**Search over biaxial strain in the (0001) plane for a target minimum direct gap of GeC (R-3m)**

For GeC (R-3m), the biaxial strain in the (0001) plane is varied until the minimum direct gap comes to 1.04 eV, within 0.02 eV. The calculations use GFN1-xTB in tblite 0.8.0. The available settings are -2.4, -1.2, 0, +1.2 and +2.4 %, and runs at any other setting are not possible.

The first run, at 0 %, gives 1.33 eV. The value is too high, and a single point gives no direction. A second run at +2.4 % gives 1.05 eV. That meets the target of 1.04 eV. Search complete.